# Finding the share of Sc replaced by Al that gives YSc5N6 (P2/m) a target mean nearest-neighbour distance

At which share of Sc replaced by Al does YSc5N6 (P2/m) attain a mean nearest-neighbour distance of 2.19 Å, within 0.01 Å? PBE calculations in VASP address this. The accessible settings are limited to 0, 20, 60 and 100 %.

At 100 %, the initial calculation yields 2.05 Å.
Here the first setting, taken from one end of the range, gave too low a result. Consequently, the search moves to 60 %, which gives 2.06 Å.
The last step went the right way but not far enough, so 20 % is next. It gives 2.19 Å.
This value is within the tolerance, and the search stops here after three runs.